**Adjusting biaxial strain in the (001) plane to reach a set mean nearest-neighbour distance for In5As4P (Cm)**

At which biaxial strain in the (001) plane does the mean nearest-neighbour distance of In5As4P (Cm) come to 2.5547 Å, within 0.0020 Å? This is determined by calculations with PBEsol in VASP. The available settings are limited to -4.5, -3, -1.5 and 0 %, and no runs are possible in between.

A first run at 0 % gives a value of 2.6025 Å. The result so far is too high, and stretching a crystal usually moves its atoms apart. On that basis the search continues with −3 %, which returns 2.5704 Å. By a linear estimate the target lies at about −4.5 %. The nearest setting, −4.5 %, is run next and gives 2.5555 Å. This agrees with the target within tolerance, which ends the search.